The transverse strain of ScIn3O6 (P-3m1) as a function of strain along [11-20] under uniaxial stress

Using PBE in VASP, we search for the strain along [11-20] under uniaxial stress that gives ScIn3O6 (P-3m1) a transverse strain of -0.33 %, within 0.06 %. Calculations were possible only at -1.6, -0.8, +0.8 and +1.6 %.

We start at -0.8 %, which gives 0.32 %.

The value so far is too high. Since a crystal that is stretched in one direction usually shrinks across it, the next setting should lie on the side that corrects this, so we try +1.6 %, which gives -0.63 %.

From the last two runs, a linear estimate gives about +0.84 %. We take the nearest available setting, +0.8 %, and obtain -0.31 %.

Since the result now agrees with the target within the tolerance, no further runs are needed.